Finding the biaxial strain in the (0001) plane at which ZrCo6Si3Ge3 (P-6m2) reaches a target density

At what biaxial strain in the (0001) plane is the density of ZrCo6Si3Ge3 (P-6m2) equal to 7.91 g/cm³, within 0.02 g/cm³? We answer with PBEsol runs in the unnamed code. Only the settings -1, 0, +1 and +2 % can be used for runs.

Run 1, at +2 %, gives 7.56 g/cm³.

With the value too low and given that stretching a crystal usually lowers its density, the search moves to +1 %. Result: 7.67 g/cm³.

Drawing a straight line through the last two points puts the target near -1.2 %. We run the nearest setting, -1 %, and get 7.90 g/cm³.

This matches 7.91 g/cm³ within the tolerance, which ends the search.